Which biaxial strain in the (0001) plane gives W3MoS8 (R3m) a minimum direct gap of 1.558 eV, within 0.009 eV? To find out, we calculate the minimum direct gap with PBE+D3(BJ) in GPAW 26.7.0 at several settings. Only the settings -2.25, -1.5, -0.75 and 0 % are open to calculation, and no values in between can be tried.

Starting at 0 %, we find 1.637 eV.

Starting at an end of the range gave a value that was too high. That leaves a single direction to search in, and the next choice is -0.75 %. It yields 1.554 eV.

This result lies within the tolerance, which completes the search.